# Picking a crystal by its minimum direct gap among crystals that contain arsenic

Which of these 11 crystals that contain arsenic has a minimum direct gap of 2.7 eV, within 0.1 eV? We calculate the minimum direct gap one candidate at a time with B3LYP in VASP 6.6.1. The atoms sit where a prior PBEsol relaxation put them.

The mean atomic mass of each candidate is already known and listed here.

| candidate | structure | mean atomic mass (u) |
|---|---|---|
| AlGaAsP | Pmm2 | 50.7 |
| Ga2AsP | R3m | 61.3 |
| Al3SbAs2 | I-4m2 | 58.8 |
| BAs | wurtzite | 42.9 |
| CaCd2As2 | P-3m1 | 82.9 |
| Al3InAs4 | R3m | 61.9 |
| AlGaInAs3 | P3m1 | 72.7 |
| In2AsP | R3m | 83.9 |
| AlInAs2 | R3m | 72.9 |
| In2AsP | P-4m2 | 83.9 |
| As2O3 | Pccn | 39.6 |

We can use what is known for crystals that contain arsenic. In earlier results, those with a higher mean atomic mass mostly had a smaller minimum direct gap, so that is how we pick.

The first calculation, for AlGaInAs3, gives a minimum direct gap of 1.3 eV.

Too low. We move to a lower mean atomic mass and take AlGaAsP, with 50.7 u, which gives 2.7 eV.

The search stops with this crystal, since it is the one we were looking for.